### Finding a crystal with a chosen formation energy among crystals of space group P-3m1 that contain silicon

Which of 13 crystals of space group P-3m1 that contain silicon has a formation energy of -0.5254 eV/atom, within 0.0600 eV/atom? We calculate the formation energy for one candidate at a time, using r2SCAN in the unnamed plane-wave code.

For every candidate, the mean nearest-neighbour distance is already known from earlier calculations. Here they are.

| candidate | mean nearest-neighbour distance (Å) |
|---|---|
| SrSi2Sn2 | 2.80 |
| Co2PdSi6 | 2.29 |
| Ru3Si2 | 2.42 |
| Co2NiSi6 | 2.28 |
| SrCd2Si2 | 2.78 |
| SrAl2GaSi | 2.69 |
| Pt2Si3 | 2.46 |
| Co2RuSi6 | 2.29 |
| ZrSiO4 | 1.74 |
| Hf2TiSi3 | 2.61 |
| SrAl2Si2 | 2.66 |
| Pd3Si2 | 2.48 |
| SiCO4 | 1.45 |

For crystals of space group P-3m1 that contain silicon, earlier results suggest a pattern. Where the mean nearest-neighbour distance is larger, the formation energy is mostly higher as well. We let this guide the search.

First in line is SrAl2Si2. The calculated formation energy is -0.3605 eV/atom. That is too high, so next we pick a crystal with a smaller mean nearest-neighbour distance: Hf2TiSi3, at 2.61 Å. It gives -0.5512 eV/atom. That is close enough to -0.5254 eV/atom, and the search ends with this crystal.